Which of 11 crystals that contain magnesium has a minimum direct gap of 1.97 eV, within 0.08 eV? The minimum direct gap is calculated for one candidate at a time. The calculations use LDA in CP2K. We start from known values. Earlier calculations give the volume per atom of all candidates, listed here.

```
candidate    structure  volume per atom (Å³)
MgS2              Pa-3                 18.33
NaMgAs          P4/nmm                 22.08
MgO           P6_3/mmc                 10.95
MgCd3HgS5          R3m                 24.09
Mg4Cd3O7          Imm2                 13.35
MgSiAs2         Pna2_1                 22.99
MgS        zinc blende                 22.43
MgSnN2          Pna2_1                 13.56
MgSiSb2          I-42d                 29.27
MgSiP2          Pna2_1                 20.50
MgSiSb2         Pna2_1                 29.34
```

The choice is guided by earlier results. In crystals that contain magnesium, the volume per atom and the minimum direct gap mostly move in opposite directions. A larger volume per atom points to a smaller minimum direct gap.

1. The search begins with MgSiSb2 (I-42d). The minimum direct gap is 1.09 eV.
2. That is too low. So the next crystal should have a smaller volume per atom. The choice is MgSiAs2, with a volume per atom of 22.99 Å³. It gives 1.67 eV.
3. The last two results define a straight line. That line meets the target at a volume per atom near 19.74 Å³. So MgSiP2 is next, at 20.50 Å³. It yields 1.94 eV.

The value lies within the tolerance. The crystal we wanted has been found.